Reaching a chosen mean nearest-neighbour distance in Si2SnO6 (C2) by adjusting pressure

At which pressure does the mean nearest-neighbour distance of Si2SnO6 (C2) reach 1.6663 Å, within 0.0005 Å? To answer this, calculations with PBE in CP2K are run at several settings. The calculations, however, can only be carried out at 0, 1.5, 3 and 6 GPa, and at no other settings.

At 0 GPa, the initial run gives a value of 1.6713 Å. The result up to this point is too high. It is known that pressure usually brings the atoms closer together, so the setting has to be shifted accordingly, and with 3 GPa the calculation gives 1.6663 Å. This lies within the tolerance of the target, so the search ends here.